### Screening crystals of space group Cmcm for a given entropy at 298 K

The aim is to find, among 12 crystals of space group Cmcm, one with an entropy at 298 K of 45.73 J/(K·mol of atoms), within 1.00 J/(K·mol of atoms). Candidates are calculated one after the other with PBEsol in VASP. Known beforehand for all candidates is the mean atomic mass, given here:

```
candidate  mean atomic mass (u)
CdSO4                      34.7
K2AuP                      76.5
ScSi                       36.5
InI                       120.9
ZrSi                       59.7
BaSn                      128.0
VAlB                       29.6
HfSi                      103.3
ScVO4                      26.6
VGaO4                      30.8
Sn                        118.7
TiSi                       38.0
```

Previous results on crystals of space group Cmcm indicate that the entropy at 298 K is mostly higher when the mean atomic mass is higher. This trend directs the search.

The calculation for ScSi comes first and yields 23.08 J/(K·mol of atoms). Since the value is below the target, the search moves to a higher mean atomic mass. HfSi, at 103.3 u, yields 27.13 J/(K·mol of atoms). Below target, so the next candidate is BaSn, with a higher mean atomic mass of 128.0 u. It gives 50.13 J/(K·mol of atoms). The last two results define a straight line that reaches the target at a mean atomic mass of about 123.3 u. The next candidate, InI (120.9 u), gives 58.59 J/(K·mol of atoms). The result for InI moved away from the target, against the rule of thumb. The mean atomic mass alone does not decide the outcome. The search continues. Since the value is above the target, the search moves to a lower mean atomic mass. Sn, at 118.7 u, yields 45.52 J/(K·mol of atoms). The search ends with this crystal.